Which of the crystals that contain hafnium has the wanted formation energy

Among 14 crystals that contain hafnium, we look for one whose formation energy is -0.5052 eV/atom, allowing 0.1000 eV/atom. Each candidate's formation energy is calculated in turn using PBEsol in GPAW 26.7.0.

Earlier calculations provide the volume per atom for each of the candidates, which we collect in the table below.

| candidate | volume per atom (Å³) |
|---|---|
| HfBeSi (P6_3/mmc) | 13.91 |
| Zr3HfO8 (I-42m) | 10.99 |
| ZrHf2TiO8 (I-42m) | 10.80 |
| Zr2HfGeO8 (I-42m) | 10.80 |
| HfCoPtSi2 (I-4m2) | 14.35 |
| HfAl2W3C2 (P3m1) | 13.76 |
| HfWSi4 (Amm2) | 14.87 |
| Hf2CoNi3Si4 (C222) | 13.25 |
| HfTiTaSi6 (P2) | 14.70 |
| Hf2TiO6 (P-3m1) | 10.20 |
| Zr3HfS8 (I-42m) | 20.05 |
| HfTiN2 (P4/mmm) | 10.53 |
| HfWSi4 (P2/c) | 14.56 |
| Hf2Au (I4/mmm) | 19.91 |

For crystals that contain hafnium, earlier results indicate that the volume per atom and the formation energy mostly rise together, with a larger volume per atom going with a higher formation energy. We let this guide the search.

The first candidate is HfBeSi, whose formation energy comes out at -0.6976 eV/atom.

That is too low, so the next candidate should have a larger volume per atom: HfCoPtSi2, with 14.35 Å³, which gives -0.7981 eV/atom.

The result for HfCoPtSi2 moved away from the target, against the rule of thumb, so the volume per atom is not all that counts. The search continues nonetheless. Since the result is below the target, we turn to a crystal with a larger volume per atom, namely HfWSi4 (Amm2) (14.87 Å³). It gives -0.3000 eV/atom.

The result is too high, so we pick HfWSi4 (P2/c), which has a smaller volume per atom of 14.56 Å³. Its calculation gives -0.4492 eV/atom.

We have therefore found the crystal in question and can stop here.